Sequential PBEsol calculations in Quantum ESPRESSO are used to identify, among 11 crystals of space group P3m1 that contain gold, a crystal with a formation energy of -0.060 eV/atom within 0.010 eV/atom.

For each candidate, the volume per atom is available from earlier calculations and is given in the table below.

```
candidate   volume per atom (Å³)
Fe3CoAu2                  13.503
Ag5Au4Sn3                 18.535
InNiAu                    16.176
AlAuSe2                   24.690
CuAgAuSn                  19.093
ScAuSe2                   24.469
GaAuSe2                   25.057
InNi3AuBi                 15.338
InAuSe2                   27.447
In2NiCu2Au                14.984
CuAuSn2                   20.306
```

Among crystals of space group P3m1 that contain gold, previous calculations indicate that those with a larger volume per atom mostly have a lower formation energy, which is used to select the next candidate.

The first calculation, for Fe3CoAu2, yields 0.243 eV/atom. Since the result is too high, the next candidate has a larger volume per atom. Ag5Au4Sn3, with 18.535 Å³, gives -0.072 eV/atom. The last value lies below the target. Moving to a smaller volume per atom, InNiAu (16.176 Å³) is calculated, and -0.065 eV/atom is obtained. As this result lies within tolerance of the target value, this crystal is the one sought.